# Adjustment of the minimum direct gap of GaP (zinc blende) through the biaxial strain in the (001) plane

Calculations with HSE06@PBE, performed in GPAW 26.7.0, are used to find the biaxial strain in the (001) plane that brings the minimum direct gap of GaP (zinc blende) to 2.86 eV within 0.03 eV. All calculations were performed on structures previously relaxed with PBEsol. The set of settings for which runs are possible is limited to -2.4, -1.2, 0, +1.2 and +2.4 %.

A first run at -2.4 % gives 2.95 eV.

Since the value at the extreme setting used first was too high, the search was continued on the only remaining side, with 0 %. A value of 2.80 eV was obtained.

The last two runs define a straight line that meets the target near -1.0 %. The closest setting that can be used is -1.2 %, which gives 2.88 eV.

This is within the tolerance of the target, 2.86 eV, and the search was ended after three runs.